## Target strain normal to the plane of ZrHfN2 (P4/nmm) reached through the biaxial strain in the (001) plane

Calculations with SevenNet-0 in SevenNet 0.13.0 are used to find the biaxial strain in the (001) plane at which ZrHfN2 (P4/nmm) has a strain normal to the plane of 1.00 %, to within 0.20 %. Calculations are available for -2, -1, +1 and +2 % only.

At -2 %, the first run yields 2.29 %. It is known that a crystal that is stretched in a plane usually gets thinner across it. As the current value is too high, +1 % is run next and gives -0.89 %. A straight line through the last two runs reaches the target at about -0.8 %. The nearest available setting, -1 %, gives 1.07 %. With this, the tolerance is satisfied. In total, three runs were made.